**Crystals that contain zinc with a chosen transverse speed of sound**

Question: which of 16 crystals that contain zinc has a transverse speed of sound of 3.63 km/s, within 0.08 km/s? The transverse speed of sound is calculated with PET-OMAD-S in UPET, one candidate at a time.

The table lists the mean nearest-neighbour distance of each candidate. The values come from earlier calculations.

```
candidate            mean nearest-neighbour distance (Å)
ZnAl2Te4 (I-4)                                    2.6362
NaZn3 (Cu3Au type)                                2.8721
SrZn2Ag2 (I4/mmm)                                 2.7167
MgZn2 (cubic Laves)                               2.7109
YZn (R-3m)                                        2.9726
Zr4ZnAg (Cmmm)                                    2.9502
CaZnC2O6 (R-3)                                    1.4782
ZnCd2S3 (Imm2)                                    2.3901
Zn3CdS4 (Cm)                                      2.3440
Ba2ZnTeO6 (Fm-3m)                                 2.1856
Zn3CdTe3Se (R3m)                                  2.5618
Zn2GeSnP4 (I-4)                                   2.3668
MgZnGe2O6 (R3)                                    1.9018
Zn2Sn2SbP3 (C2)                                   2.4313
ZnCO3 (R-3c)                                      1.4533
Na2ZnSnSe3S (Cm)                                  2.5450
```

The choice rests on earlier results for crystals that contain zinc. In these, the transverse speed of sound mostly falls as the mean nearest-neighbour distance rises.

ZnAl2Te4 is calculated first. It gives 2.01 km/s.

The result is below the target. So the next pick is CaZnC2O6, with a smaller mean nearest-neighbour distance of 1.4782 Å. It gives 3.29 km/s.

Since the result is too low, the next candidate has a smaller mean nearest-neighbour distance. This is ZnCO3, with 1.4533 Å. Its result: 3.61 km/s.

This is the crystal that was sought.